Our aim was to locate the share of Br replaced by Cl at which BiSBr (Pnma) has a band gap of 1.903 eV, allowing a deviation of 0.005 eV, and we did this through a series of PBE+D3 calculations in GPAW. Structural relaxation had already been carried out with PBE+D3(BJ) before these values were calculated. Only the settings 0, 25, 50, 75 and 100 % were available for runs, and no values between them have been computed.

Our starting point was 50 %, where the calculation gave 1.858 eV. The result lay too low. To learn which way to move, we ran a second calculation at 75 %, giving 1.823 eV. A straight line through the last two runs reaches the target at about 18 %. The nearest available setting is 25 %, and the run there gave 1.865 eV. The last step went in the right direction but not far enough, so we continued further to 0 %, which gave 1.900 eV. Since this is within the tolerance, the search was complete.